The question for this part of the work was at what biaxial strain in the (001) plane the volume per atom of Si2GeO6 (C222) comes to 14.60 Å³, within 0.01 Å³. We answered it with PBE calculations in VASP 6.6.1. The calculations could only be carried out at -2.4, -1.6, -0.8 and 0 %, so the answer has to be read from these settings.

We began at 0 % and obtained 14.89 Å³. The value obtained so far was too high, and since stretching a crystal usually gives it more volume, the search moved to −1.6 %, which gave 14.70 Å³. The last two runs, joined by a straight line, point to about −2.44 %. At −2.4 %, the nearest setting we could use, the calculation gave 14.60 Å³. This lies within the tolerance, so the search ended here after three runs.